At which thickness of a film with (001) faces does the density of states near the Fermi level of W2MoSi6 (C2/m) come to 0.34 states/eV per atom, within 0.01 states/eV per atom? We answer this with r2SCAN runs in the unnamed code. The setup allows runs at 4.5, 8.9, 13.4 and 17.9 Å and at no other settings.

Starting point 4.5 Å. Result: 0.51 states/eV per atom.

At the extreme setting tried first, the value is too high, so only one direction is open. The next run takes 8.9 Å and returns 0.41 states/eV per atom.

Still short of the target after a step in the right direction. A run further on, at 13.4 Å, gives 0.34 states/eV per atom.

This is within the tolerance, so the search stops here.